The search covers 14 crystals of four elements. Its aim is an elastic constant C11 of 452.19 GPa, within 10.00 GPa. Each step is one calculation with PET-OMat-S in UPET. The formation energy of every candidate is known from earlier calculations. It is listed below.

```
candidate            formation energy (eV/atom)
In2CdSnAs4 (I-42m)                      −0.1782
ZrHfInC (P-6m2)                         −0.7442
YScAl2N4 (R3m)                          −1.3888
TiNbAl2Co4 (R-3m)                       −0.5242
Al2In3P4N (R3m)                         −0.2509
Zr3Hf2NbN6 (P3m1)                       −1.6454
Zr3Nb3SnSb (R3)                         −0.2665
Ti4CrFe2Ni (R3m)                        −0.2956
ZrHfMo4N6 (P3m1)                        −0.7421
Co2NiPt4Ir (P4/mmm)                      0.0936
ZnIn3Se3S (Pm-3m)                       −0.4175
AlGa4InAs6 (P3m1)                       −0.3206
Ba2CeWS6 (P4/mmm)                       −1.3674
Cd4Te2SeS (R3m)                         −0.5165
```

Among crystals of four elements, a higher formation energy mostly goes with a lower elastic constant C11. This rule comes from earlier results. It is used to pick the next candidate.

The first candidate is ZrHfInC. Its elastic constant C11 comes out as 239.61 GPa.

The value is too low. The search moves to a lower formation energy. For Zr3Hf2NbN6, with −1.6454 eV/atom, the result is 457.83 GPa.

This result meets the target of 452.19 GPa. The search ends with this crystal.